The aim was to find which of 13 crystals of space group P2/m had a Fermi velocity of 3.489 ×10⁵ m/s, within 0.200 ×10⁵ m/s. The Fermi velocity was calculated for one candidate at a time with PBE in VASP 6.6.1. Before the search, the volume per atom of each candidate was already known from earlier calculations:

| candidate | volume per atom (Å³) |
|---|---|
| FeNi2Pt | 12.6 |
| TaNbRe2 | 16.3 |
| Ti2RuMo | 15.3 |
| NbVW2 | 15.9 |
| AlInCu2 | 16.3 |
| TaNbW2 | 17.0 |
| HfVMo2 | 16.5 |
| Al3Pt | 16.8 |
| MnFe3 | 11.2 |
| MnFeCo2 | 11.5 |
| Mn2CoNi | 11.4 |
| TaRe2Mo | 15.9 |
| AlW3 | 15.9 |

Earlier results for crystals of space group P2/m showed that those with a larger volume per atom mostly had a higher Fermi velocity. This guided the choice of candidates.

The first calculation, for MnFe3, gave a Fermi velocity of 2.648 ×10⁵ m/s.

The value fell short of the target, so the search moved to a larger volume per atom, taking FeNi2Pt (12.6 Å³). It gave 2.746 ×10⁵ m/s.

The result was below the target, and the next candidate was chosen with a larger volume per atom. This was Ti2RuMo (15.3 Å³), which gave 3.565 ×10⁵ m/s.

The value was within the tolerance, so this crystal was taken as the result of the search.